At which biaxial strain in the (001) plane does the Fermi velocity of SrFeO2 (P4/mmm) reach 3.31 ×10⁵ m/s, within 0.02 ×10⁵ m/s? We answer this with calculations using PBEsol in GPAW. Only the following settings can be used in a run: 0, +0.8, +1.6 and +2.4 %.

We start at 0 %. The result is 3.52 ×10⁵ m/s. The result of the first run, made at the edge of the range of settings, was above the target. This leaves settings on one side only. Of these, +0.8 % is run next, with the result 3.40 ×10⁵ m/s. A straight line through the last two runs reaches the target at about +1.40 %. The nearest available setting is +1.6 %, and it gives 3.30 ×10⁵ m/s. The result meets the target of 3.31 ×10⁵ m/s within the tolerance. The search stops here.